One candidate at a time, r2SCAN calculations in GPAW give the effective electron mass of 9 crystals that contain indium until one reaches 0.400 mₑ, within 0.010 mₑ.

Earlier calculations give the band gap of each candidate:

```
candidate          band gap (eV)
Y2ScAl8InN12 (Cm)          3.263
InBN2 (R3m)                1.167
AlIn2Sb2P (I-4m2)          0.647
Y2In3N5 (Immm)             0.700
Al5InP4N2 (Pm)             0.870
ScInO3 (R3c)               3.513
Al3InP4 (Amm2)             1.706
In2Ge2O7 (Fd-3m)           2.010
NaInS2 (I-42d)             2.508
```

In earlier results on crystals that contain indium, band gaps and effective electron masses mostly rise together: a larger band gap, a larger effective electron mass. That guides the choice.

The first candidate is Al5InP4N2. Its effective electron mass comes out as 0.250 mₑ. Too low. A crystal with a larger band gap comes next: In2Ge2O7, at 2.010 eV. It gives 0.217 mₑ. Against the tendency, In2Ge2O7 landed further from the target. Clearly band gap alone does not decide. To bring the value up, the next candidate has a larger band gap: ScInO3 (3.513 eV). It returns 0.406 mₑ. Done in three runs: this crystal is the one that was looked for.